The formation energy of crystals that contain barium: a search for a set value

We search among 11 crystals that contain barium for one with a formation energy of -2.39 eV/atom. A difference of 0.10 eV/atom is allowed. Each candidate is calculated in turn with LDA in ABINIT. We already have the volume per atom for all candidates from earlier calculations. They are listed below.

```json
[
  {"candidate": "BaSrHf2O6", "structure": "P4/mmm", "volume per atom (Å³)": 13.550},
  {"candidate": "Ba2AlGaSi2H2", "structure": "Cm", "volume per atom (Å³)": 19.602},
  {"candidate": "Ba4SO3", "structure": "Pm-3m", "volume per atom (Å³)": 23.506},
  {"candidate": "BaCu2O2", "structure": "I4_1/amd", "volume per atom (Å³)": 15.541},
  {"candidate": "BaSrHfTiO6", "structure": "Pmm2", "volume per atom (Å³)": 12.756},
  {"candidate": "BaSrTiSnO6", "structure": "Pmm2", "volume per atom (Å³)": 12.641},
  {"candidate": "BaSn", "structure": "Cmcm", "volume per atom (Å³)": 36.907},
  {"candidate": "BaWO4", "structure": "I4_1/a", "volume per atom (Å³)": 15.784},
  {"candidate": "Ba4S3O", "structure": "Pm-3m", "volume per atom (Å³)": 28.862},
  {"candidate": "Ba2SrHg3", "structure": "P-3m1", "volume per atom (Å³)": 31.363},
  {"candidate": "Ba2ZrTiO6", "structure": "P4mm", "volume per atom (Å³)": 13.288}
]
```

For crystals that contain barium, earlier results link volume per atom and formation energy. Where the volume per atom is larger, the formation energy is mostly higher too. This helps us pick candidates.

We begin with BaSn and obtain -0.77 eV/atom. This is too high. So we pick a crystal with a smaller volume per atom: Ba4SO3, with 23.506 Å³. It gives -2.45 eV/atom. So this is the crystal we were looking for.